### Finding the strain along [001] under uniaxial stress that gives MnCoNi6 (Pmm2) the wanted mean nearest-neighbour distance

At which strain along [001] under uniaxial stress does the mean nearest-neighbour distance of MnCoNi6 (Pmm2) reach 2.4365 Å, within 0.0007 Å? I answer this question with PBEsol calculations in VASP 6.6.1. I can only run the calculation at the following settings: -0.75, 0, +0.75 and +1.5 %.

At 0 % the calculation gives 2.4385 Å.

That is too high, and a single run does not tell me which way to go, so I make a second run at -0.75 %. It gives 2.4394 Å.

A straight line through the last two runs reaches the target at about +1.67 %. The nearest setting available is +1.5 %, which gives 2.4303 Å.

The runs at 0 % and +1.5 % bracket the target. A run at +0.75 %, in between, gives 2.4348 Å.

Neither 0 % nor +0.75 % gives a result within the tolerance, although the target of 2.4365 Å lies between them and no setting is available in between. The closest is +0.75 % with 2.4348 Å. Interpolating linearly, I estimate that the target is reached at about +0.41 %.